**Finding the pressure that gives Al2O3 (R-3c) the wanted density**

Goal: find the pressure at which Al2O3 (R-3c) has a density of 4.192 g/cm³, give or take 0.020 g/cm³. Method: vdW-DF-C09 in SIESTA 5.4.2. The runs are limited to the following settings: 0, 5, 10, 15 and 20 GPa.

Starting point 5 GPa, result 3.971 g/cm³. The value so far is too low. Since pressure raises the density, the next run goes to 15 GPa, which gives 4.120 g/cm³.

A linear estimate gives about 19.8 GPa. The closest available setting is 20 GPa, with 4.190 g/cm³. This one is inside the tolerance, and the search ends with three runs.